Finding the pressure that gives SrSe (rock salt) a chosen density

Suppose we need the density of SrSe (rock salt) to be 4.86 g/cm³, within 0.03 g/cm³. We find the pressure that achieves this by calculating with SCAN in VASP at one setting after another. Runs were not possible at arbitrary settings. We could use 0, 2, 4 and 8 GPa and no others.

Our first calculation is at 0 GPa. The result is 4.49 g/cm³. The result so far is too low. Since pressure raises the density, the next setting should lie on the side that corrects this, so we ran 4 GPa, which gave 4.85 g/cm³. The value is within the tolerance, which completes the search after two runs.